The biaxial strain in the (0001) plane that gives MgCdTe2 (R3m) a chosen volume per atom

The target is a volume per atom of 34.155 Å³ for MgCdTe2 (R3m), within 0.060 Å³. The setting to vary is biaxial strain in the (0001) plane. Each run uses PET-OMat-S in UPET. The settings at which a calculation may be performed are restricted to -3, -2, -1 and 0 %.

The first run is at 0 %. It gives 35.429 Å³. So far the result was too high. It is known that stretching a crystal usually gives it more volume. That pointed to -2 % as the next setting. The run gave 34.587 Å³. Draw a straight line through the last two results. It meets the target near -3.0 %. The closest setting is -3 %, which gives 34.144 Å³. This result is within the tolerance. In total the search used three runs.

Below is a summary of all runs. They follow the order in which they were carried out.

| strain (%) | volume per atom (Å³) |
|---|---|
| 0 | 35.429 |
| -2 | 34.587 |
| -3 | 34.144 |